Target: a Young's modulus of 230.19 GPa, within 10.00 GPa. Candidates: 12 crystals that contain nitrogen. Each is calculated in turn with PET-OMAD-S in UPET 0.3.1. Below is the formation energy for each candidate, as found in earlier calculations.

```json
[
  {"candidate": "In4As2PN (Cm)", "formation energy (eV/atom)": -0.03},
  {"candidate": "Ga2InN3 (P3m1)", "formation energy (eV/atom)": -0.34},
  {"candidate": "YSc2AlN4 (P1)", "formation energy (eV/atom)": -1.70},
  {"candidate": "YScAlN3 (Cm)", "formation energy (eV/atom)": -1.62},
  {"candidate": "CaTiPN (R3m)", "formation energy (eV/atom)": -1.23},
  {"candidate": "TaMo3N4 (P-3m1)", "formation energy (eV/atom)": -0.74},
  {"candidate": "ScInAsN (P3m1)", "formation energy (eV/atom)": -0.62},
  {"candidate": "YSc2Al2N5 (R3m)", "formation energy (eV/atom)": -1.63},
  {"candidate": "AlGaInN3 (Cc)", "formation energy (eV/atom)": -0.70},
  {"candidate": "Sc3Al2GaN6 (R3)", "formation energy (eV/atom)": -1.41},
  {"candidate": "ScAl2N3 (I-4m2)", "formation energy (eV/atom)": -1.49},
  {"candidate": "MgZr2N3Cl (P4/mmm)", "formation energy (eV/atom)": -1.57}
]
```

Earlier results for crystals that contain nitrogen suggest that a higher formation energy usually comes with a lower Young's modulus. The search uses this. First: YSc2AlN4. Result: 282.51 GPa. Since the value is too high, Sc3Al2GaN6 is tried next for its higher formation energy of -1.41 eV/atom. It gives 169.26 GPa. A linear estimate from the last two results gives a formation energy of about -1.57 eV/atom. The closest remaining candidate is MgZr2N3Cl, with -1.57 eV/atom. It gives 234.23 GPa. This crystal meets the target of 230.19 GPa, and the search ends after three runs.